This search goes through 9 crystals of four elements to find one with a volume per atom of 10.8 Å³, within 0.5 Å³. Candidates are calculated one by one with MACE-MPA-0+D3(BJ), using MACE. We already know the mean atomic mass of each candidate. These values are listed here.

| candidate | structure | mean atomic mass (u) |
|---|---|---|
| SrMnSeO6 | P312 | 35 |
| As4Te4SeS | P2/m | 92 |
| Ba3SrNb2O9 | P-3m1 | 55 |
| LaHfNO2 | Pmma | 73 |
| Ti2SnPb3O9 | Cm | 65 |
| LaScSi2O7 | C2 | 32 |
| K2CuBiI6 | Fm-3m | 111 |
| Hf2Sn2Se7S | Cm | 98 |
| Li2TaNbO6 | R-3 | 38 |

The choice is guided by earlier results for crystals of four elements. In these, the crystals with a higher mean atomic mass mostly also have a larger volume per atom.

Candidate 1 is Hf2Sn2Se7S, with a calculated volume per atom of 25.2 Å³. This is too high, so the next candidate should have a lower mean atomic mass. We take Ba3SrNb2O9, whose mean atomic mass is 55 u. It gives 16.0 Å³. To lower the result, we choose a lower mean atomic mass. The candidate Li2TaNbO6 (38 u) gives 10.8 Å³. This matches the target of 10.8 Å³ within the tolerance, so this crystal is the one we are looking for.